### Determination of the thickness of a film with (110) faces that sets the electron affinity of HgS (zinc blende)

The aim is to find the thickness of a film with (110) faces at which HgS (zinc blende) has an electron affinity of 5.4 eV, within 0.1 eV. The electron affinity is calculated with r2SCAN in VASP. Only the settings 4.2, 10.4, 16.6 and 22.9 Å are accessible to the calculations.

The search starts at 4.2 Å, which gives 4.3 eV.

Because the starting setting lies at the edge of the range and its result is too low, the remaining settings all lie on one side. Of these, 10.4 Å is run next and yields 5.0 eV.

The value approached the target but did not reach it. The next setting, 16.6 Å, lies further on and gives 5.2 eV.

The previous step went the right way but fell short. At 22.9 Å, further along, the result is 5.4 eV.

The result matches 5.4 eV within the tolerance. The search ends here.